This search goes through 16 crystals that contain fluorine, one at a time, until one shows a Fermi velocity of 6.993 ×10⁵ m/s within 0.200 ×10⁵ m/s. Method: PBEsol in VASP 6.6.1.

The candidates, with mean nearest-neighbour distance as known from earlier calculations:

| candidate | mean nearest-neighbour distance (Å) |
|---|---|
| VTeF2 (P4/mmm) | 2.0873 |
| LaYCF (R3m) | 2.4916 |
| Hg2PF (R3m) | 2.4582 |
| La2CF (R-3m) | 2.6320 |
| HfF2 (I4/mmm) | 2.2816 |
| SnBiF (P-6m2) | 2.8479 |
| SnPbPF (Amm2) | 2.6141 |
| SrEuNF (R3m) | 2.5250 |
| Cu2AsF (P-4m2) | 2.1912 |
| NbSF2 (P4/mmm) | 2.1040 |
| NbOF2 (P4/mmm) | 1.9752 |
| Ni2PF (R-3m) | 2.2312 |
| Cu2NF (P-4m2) | 1.9304 |
| In2F (CdI2 type) | 2.6493 |
| Cu2PF (P-4m2) | 2.1649 |
| Co2NF (P-4m2) | 1.8369 |

For crystals that contain fluorine, earlier calculations found a higher Fermi velocity mostly where the mean nearest-neighbour distance is larger. The next candidate is picked on that basis.

Cu2NF is calculated first and gives 3.583 ×10⁵ m/s.

Since the value is too low, HfF2 is tried next for its larger mean nearest-neighbour distance of 2.2816 Å. It gives 3.768 ×10⁵ m/s.

That is below the target, so the next candidate should have a larger mean nearest-neighbour distance: La2CF, whose mean nearest-neighbour distance is 2.6320 Å. It gives 5.622 ×10⁵ m/s.

To raise the result, the next crystal has a larger mean nearest-neighbour distance: SnBiF, at 2.8479 Å. Its calculation gives 7.058 ×10⁵ m/s.

This is the crystal sought, and the search ends.